Goal: among 9 crystals of four elements, find one with a formation energy of −0.822 eV/atom, within 0.080 eV/atom. Formation energy is calculated one candidate at a time with r2SCAN in the unnamed plane-wave code. Mean atomic mass, already available, per candidate:

| candidate | mean atomic mass (u) |
|---|---|
| Zn5TeSe2S2 (Imm2) | 68 |
| Ca3ZnCu2O6 (P2/m) | 34 |
| RbLuTi2O6 (Amm2) | 45 |
| Ti2V2WMo (C2/m) | 80 |
| Li4GeCO6 (C2) | 17 |
| K4Na2MnCl8 (I4/mmm) | 36 |
| Zr2GeSnO8 (I-42m) | 42 |
| ZrHfTiN3 (I4mm) | 60 |
| Ba4Bi2PN (Amm2) | 127 |

Earlier results on crystals of four elements show a trend: where mean atomic mass is higher, formation energy is mostly higher. Candidates are chosen with this in mind.

Run 1, Zr2GeSnO8: −2.729 eV/atom. The result is below target, so Ba4Bi2PN, with a higher mean atomic mass of 127 u, is next. It gives −0.790 eV/atom. This crystal meets the target within tolerance. The search stops here.